# The volume per atom of Zr2Ni (I4/mcm) as a function of pressure

Our task is to find the pressure that brings the volume per atom of Zr2Ni (I4/mcm) to 17.287 Å³, within 0.040 Å³. Each trial is a calculation with PBEsol, run in the unnamed code. The choice is restricted. Runs are possible at 0, 1.5, 3 and 6 GPa, and not at values in between.

At 0 GPa, the starting point, the value comes out as 17.687 Å³. Here the result is too high. Since pressure lowers the volume per atom, we can tell where to look rather than guess. The next run uses 1.5 GPa, and it yields 17.488 Å³. Following the straight line through the last two runs leads to about 3.0 GPa. So the next run is at 3 GPa, which yields 17.298 Å³. We are now within the tolerance, and the search is complete.